The search covers 10 crystals that contain zinc. Goal: a bulk modulus of 158.3 GPa, within 3.0 GPa. Each candidate is run separately with MACE-MPA-0 in MACE.

For each candidate, earlier calculations have already given the formation energy:

| candidate | structure | formation energy (eV/atom) |
|---|---|---|
| MgZnO2 | P3m1 | -2.1694 |
| ZnBeCdS3 | P3m1 | -0.7373 |
| Mg3Zn2O5 | C2/m | -2.2766 |
| Zn2CoTe3 | Imm2 | -0.2407 |
| Zn2Pt | antifluorite | -0.3624 |
| MgZn2CuO4 | Cm | -1.5900 |
| Mg2ZnCdAgAu | P3m1 | -0.2227 |
| Zn3Sb2O8 | C2/c | -1.4217 |
| MgZn3Te2Se2 | Pm | -0.6869 |
| La2ZnGaNi8 | P-6m2 | -0.3766 |

The choice rests on earlier results for crystals that contain zinc. There, the bulk modulus is mostly lower where the formation energy is higher. First up: ZnBeCdS3. Result: 62.9 GPa. The last result is below the target, so the search moves to a lower formation energy. Mg3Zn2O5, with -2.2766 eV/atom, gives 159.0 GPa. With this result, the crystal sought is identified.